### Crystals of 5 elements: matching a target minimum direct gap

Which of 15 crystals of 5 elements has a minimum direct gap of 5.30 eV, within 0.20 eV? Each candidate is calculated in turn. The calculations use HSE06 in VASP 6.6.1. Before these calculations, the structures had been relaxed with r2SCAN.

Known values of the mean atomic mass for the candidates are these.

\begin{tabular}{lrr}
\hline
candidate & structure & mean atomic mass (u) \\
\hline
Ba4Y2ScInSe10 & Cm & 93.1 \\
ZnCu2GeSe2S2 & Pmn2\_1 & 60.9 \\
Li2MgSiSe3S & Cm & 41.9 \\
AlGaCu2Se2S2 & C2 & 55.7 \\
In2CuAgTe2Se2 & C2 & 101.8 \\
Al4Cu2AsPSe4 & C222 & 54.7 \\
ZnCuAgSnS4 & I-4 & 60.5 \\
LaLuTaNbO8 & P2 & 59.6 \\
KBaHfNbO6 & F-43m & 54.4 \\
CdCu4HgSn2Te8 & Amm2 & 114.1 \\
NaLaHfTiO6 & F-43m & 48.4 \\
SrCaZrSnO6 & F-43m & 43.4 \\
Sr2Li2SeSF2 & P4mm & 42.3 \\
TiZnCuAgS4 & I-4 & 51.6 \\
BaMgZrHfO6 & I-4 & 52.7 \\
\hline
\end{tabular}

The candidates are crystals of 5 elements. For such crystals of 5 elements, earlier results link a higher mean atomic mass with a smaller minimum direct gap in most cases. The choice relies on this link. The first candidate is CdCu4HgSn2Te8. Its minimum direct gap comes out at 0.42 eV. The result is too low. Next comes BaMgZrHfO6, with a lower mean atomic mass of 52.7 u. Its value is 5.40 eV. This crystal is the one sought. The search ends.